At which shear strain between [100] and [010] does the band gap of GaInN2 (Cm) reach 1.18 eV, give or take 0.01 eV? Calculations with GLLB-SC in GPAW can answer that. The structures themselves were not relaxed in these calculations. That step had been done earlier with PBEsol. The choice is limited to the settings that can actually be calculated, namely 0, +1.8, +3.6 and +5.4 %.

At 0 %, the first calculation comes out at 1.28 eV. The opening run sat at one end of the range of settings, and its value was too high. With only one direction left to explore, we move to +3.6 %, which produces 1.18 eV. This is close enough to the target of 1.18 eV, and the search stops.